Which shear strain between [001] and [010] gives NaLiAl2O4 (C2/m) a minimum direct gap of 5.661 eV? A deviation of up to 0.005 eV is accepted. The minimum direct gap is calculated with PBE in SIESTA 5.4.2. All crystal structures had been relaxed with PBEsol before these calculations. Only 0, +1.2, +2.4 and +3.6 % are open to calculation.

The first run, at 0 %, gives 5.684 eV. The result is too high, and the first run sat at the edge of the range. So only one direction is left. Running +1.2 % gives 5.663 eV. That is within the tolerance, so no further run is needed. Total: two runs.